Identifying a crystal with a prescribed maximum atomic spin moment among crystals that contain zinc

The aim is to identify which of 10 crystals that contain zinc has a maximum atomic spin moment of 2.9 μB, to within 0.1 μB. The maximum atomic spin moment is calculated with LDA in VASP, one candidate at a time.

Previous calculations have established the mean nearest-neighbour distance of each candidate. The table below presents these values.

```json
[
  {"candidate": "Mn6ZnGaN2", "structure": "Fm-3m", "mean nearest-neighbour distance (Å)": 2.00},
  {"candidate": "LaDyZnCd", "structure": "F-43m", "mean nearest-neighbour distance (Å)": 3.18},
  {"candidate": "ZnCr2Se4", "structure": "spinel", "mean nearest-neighbour distance (Å)": 2.43},
  {"candidate": "Mn6ZnAgN2", "structure": "P4/mmm", "mean nearest-neighbour distance (Å)": 2.02},
  {"candidate": "ZnInCo4", "structure": "P-6m2", "mean nearest-neighbour distance (Å)": 2.35},
  {"candidate": "Mn2ZnTe3", "structure": "P-3m1", "mean nearest-neighbour distance (Å)": 2.74},
  {"candidate": "MnZnTe2", "structure": "R3m", "mean nearest-neighbour distance (Å)": 2.62},
  {"candidate": "Mn6ZnGeC2", "structure": "P4/mmm", "mean nearest-neighbour distance (Å)": 2.01},
  {"candidate": "MnZnTe2", "structure": "Pnnm", "mean nearest-neighbour distance (Å)": 2.69},
  {"candidate": "NdZnSbO", "structure": "P4/nmm", "mean nearest-neighbour distance (Å)": 2.49}
]
```

As earlier results for crystals that contain zinc show, those with a larger mean nearest-neighbour distance mostly have a larger maximum atomic spin moment as well, and this relationship informs the order in which candidates are examined.

For ZnInCo4, the first crystal considered, the maximum atomic spin moment comes out as 1.4 μB. This value is too low, so a crystal with a larger mean nearest-neighbour distance is considered next: Mn2ZnTe3, whose mean nearest-neighbour distance is 2.74 Å. It gives 3.4 μB. A linear estimate from the last two results puts the target near a mean nearest-neighbour distance of 2.64 Å. The closest remaining candidate is MnZnTe2 (R3m) (2.62 Å), which yields 4.0 μB. Against the expected tendency, MnZnTe2 (R3m) takes the value further from the target. Evidently, the mean nearest-neighbour distance does not determine the outcome on its own. Since the result exceeds the target, the next candidate is chosen with a smaller mean nearest-neighbour distance. This is ZnCr2Se4, with a mean nearest-neighbour distance of 2.43 Å, and its calculation yields 2.9 μB. The result matches the target of 2.9 μB within the tolerance, so this crystal is identified as the one sought.